## Matching a desired effective electron mass across crystals of three elements

We seek, among 11 crystals of three elements, a crystal whose effective electron mass equals 0.302 mₑ to within 0.010 mₑ, calculating the effective electron mass of each candidate in turn with VASP 6.6.1 using HSE06. For each of the candidates, the band gap has already been calculated in earlier work, and these values are collected in the table below.

\begin{tabular}{lrr}
\hline
candidate & structure & band gap (eV) \\
\hline
AlAgTe2 & P-4m2 & 1.45 \\
MgPbP2 & I-42d & 1.15 \\
MgZnSe2 & Pmc2\_1 & 2.94 \\
Ga2GeS & I-42d & 1.49 \\
CaAg2S2 & P-3m1 & 1.87 \\
Cd6SeS5 & P-62m & 1.47 \\
AlAgTe2 & I-42d & 2.07 \\
SiSn3O8 & P3m1 & 3.91 \\
RbCdF3 & cubic perovskite & 5.18 \\
BaReF6 & R-3m & 4.04 \\
CeSnO4 & P4/mmm & 2.08 \\
\hline
\end{tabular}

Among crystals of three elements, earlier results indicate that a larger band gap mostly goes together with a larger effective electron mass, which served as a guide in selecting the next candidate.

The search starts with AlAgTe2 (I-42d), for which the calculation gives 0.140 mₑ.

As the result falls short of the target, the search turns to a crystal with a larger band gap, namely CeSnO4 (2.08 eV), and obtains 0.307 mₑ.

This value matches the target of 0.302 mₑ within the tolerance, so this crystal is the one sought.